The task is to find, among 8 crystals of space group P3m1 that contain hydrogen, a crystal whose mean nearest-neighbour distance is 2.1569 Å within 0.0090 Å. Each candidate is calculated in turn with r2SCAN, using GPAW.

Each candidate's mean atomic mass is available in advance, and the values are set out below.

```
candidate	mean atomic mass (u)
KLaMgH6	23.15
GaSnPbH	99.16
SrGaGeH	57.75
SrGaSiH	46.61
KMgBiH6	30.94
CaGaGeH	45.86
CsMgBiH6	41.36
SrGaSnH	69.27
```

Previous results for crystals of space group P3m1 that contain hydrogen suggest that a higher mean atomic mass generally accompanies a larger mean nearest-neighbour distance. The choice of candidate is guided by this.

1. The first candidate is CaGaGeH, whose mean nearest-neighbour distance comes out at 2.0938 Å.
2. Too low, so a higher mean atomic mass is wanted. We take SrGaGeH (57.75 u), which yields 2.1280 Å.
3. A straight line through the last two results puts the target at a mean atomic mass of about 67.80 u. Of the candidates left, SrGaSnH (69.27 u) comes nearest, and it gives 2.1896 Å.

After three runs, the position is as follows. The search rule and the values already obtained place the wanted mean atomic mass between 57.75 u and 69.27 u, yet no remaining candidate lies within those limits. The nearest we came was SrGaGeH, with 2.1280 Å.